## ZnSiN2 (R-3m): the shear strain between [0001] and [11-20] that gives a wanted minimum direct gap

Question: which shear strain between [0001] and [11-20] gives ZnSiN2 (R-3m) a minimum direct gap of 2.468 eV, to within 0.040 eV? Runs with Quantum ESPRESSO 7.5 at the PBEsol level settle it. The calculations are limited to 0, +1.8, +3.6 and +5.4 %.

At +3.6 %, the starting value is 2.348 eV.

The value is too low. With only one point, the direction is unclear, so we try 0 %, which gives 2.809 eV.

As the target falls between the results for 0 % and +3.6 %, the run at +1.8 % is next, with 2.559 eV.

No available setting reaches 2.468 eV within tolerance. It lies between the results for the neighbours +1.8 % and +3.6 %, of which +1.8 % is closer, with 2.559 eV. A straight line between them gives about +2.6 %.